# Search for a target formation energy among crystals of space group P422

Target: a formation energy of -1.81 eV/atom (tolerance 0.10 eV/atom) among 12 crystals of space group P422. I run PBEsol in Quantum ESPRESSO on one candidate after another. The volume per atom of every candidate is known from earlier calculations. I list them here.

```
candidate   volume per atom (Å³)
TaNbTe8                    28.79
TiWTe8                     28.04
HfTi2NbO8                  10.11
ZrMoTe8                    28.79
ZrHfTi2O8                  10.35
Cs3KAg4F12                 16.89
HfNbGe2O8                   9.96
In8NiCuAg2                 20.12
Nb8Ni2SiSn                 16.47
LiAuRh2Pb8                 22.69
CsK3Ag4F12                 16.29
TaNbSe8                    22.02
```

In earlier results for crystals of space group P422, volumes per atom and formation energies mostly rise together, a larger volume per atom with a higher formation energy. That guides which candidate I try.

I begin with HfTi2NbO8 and get -3.07 eV/atom.

Below target, so I go to Cs3KAg4F12, with a larger volume per atom of 16.89 Å³, and get -1.87 eV/atom.

This is the crystal I was looking for, and the search ends after two runs.